Target: mean nearest-neighbour distance of YB2 (P6/mmm) equal to 2.1515 Å ± 0.0020 Å, varying the pressure. Method: PBE, run in GPAW. The set of permitted settings is restricted to 0, 4, 8 and 12 GPa.

The first run, at 8 GPa, gives 2.1370 Å. Present result: too low. Relevant relation: pressure usually brings the atoms closer together. Next setting: 0 GPa. Result at 0 GPa: 2.1690 Å. A straight line through the two most recent runs puts the target at roughly 4.4 GPa. The next run uses 4 GPa, the closest possible setting, and yields 2.1523 Å. With this result the target of 2.1515 Å is reached within the tolerance, and the search stops.